### Target mean nearest-neighbour distance for Ge2Sn4Te3Se3 (P2/m): search over pressure

The aim is to find the pressure at which Ge2Sn4Te3Se3 (P2/m) has a mean nearest-neighbour distance of 2.9211 Å, to within 0.0050 Å. Calculations use LDA in CP2K. The setting can take the values 0, 2, 4 and 8 GPa, and runs at intermediate settings are not possible.

Starting from 0 GPa, the calculation returns 2.9570 Å. The value so far is too high. Since pressure usually brings the atoms closer together, the next run moves to 2 GPa. It gives 2.9244 Å. With this, the target is met and the search is complete.